Task: find the biaxial strain in the (0001) plane at which the in-plane stress of AlInSbP (R3m) reached -1.417 GPa, within 0.200 GPa. Calculations were run with PBEsol in VASP. Settings available for the runs: -2, -1, +1 and +2 %. Nothing in between could be run.

Started at -2 %. Result: -2.651 GPa. So far the result was too low. It is known that more stretching needs more tensile stress. On that basis -1 % was chosen next. It gave -1.286 GPa. That met the target within the tolerance. The search was closed after two runs.